## Finding a crystal with a chosen effective hole mass among crystals that contain magnesium

Our search covers 14 crystals that contain magnesium. The target is an effective hole mass of 1.18 mₑ with a tolerance of 0.04 mₑ. Each step is one calculation with LDA in GPAW 26.7.0. The crystal structures were relaxed beforehand with PBEsol, a different method from the one used for these values. We start from values found in earlier calculations. The following table gives the band gap for each candidate.

| candidate | band gap (eV) |
|---|---|
| MgCd5TeSe5 (Cm) | 0.45 |
| MgZnCd2O4 (Amm2) | 0.35 |
| Mg2ZnCdSe4 (Pm) | 1.21 |
| MgPbS2 (Pmmn) | 1.06 |
| MgMoN2 (P6_3/mmc) | 0.72 |
| Mg2Zn2Te3Se (Pm) | 0.65 |
| MgHF (half-Heusler) | 3.94 |
| MgCdSe2 (P3m1) | 1.16 |
| MgZn3Cd2S6 (P31m) | 1.61 |
| MgMoO4 (I4_1/amd) | 3.59 |
| MgCdTe2 (P-4m2) | 1.27 |
| Mg2SiSnN4 (Pc) | 2.39 |
| Mg2ZnCdTe4 (Pm) | 1.12 |
| MgBeCd2Se4 (Pmm2) | 1.26 |

For crystals that contain magnesium, earlier results suggest a pattern. Where the band gap is larger, the effective hole mass is mostly larger as well. We let this guide the search.

1. Our first calculation is for MgZn3Cd2S6. The effective hole mass is 0.44 mₑ.
2. The result falls short of the target. So we look for a larger band gap and take Mg2SiSnN4, with 2.39 eV. Its result is 1.12 mₑ.
3. That is too low, so next we pick a crystal with a larger band gap: MgMoO4, at 3.59 eV. It gives 3.62 mₑ.

In all, three runs were made, and none produced the crystal we were after. The rule that steered the search, read together with these results, places the wanted band gap between 2.39 eV and 3.59 eV. No untried candidate has a value there. The closest was Mg2SiSnN4, at 1.12 mₑ.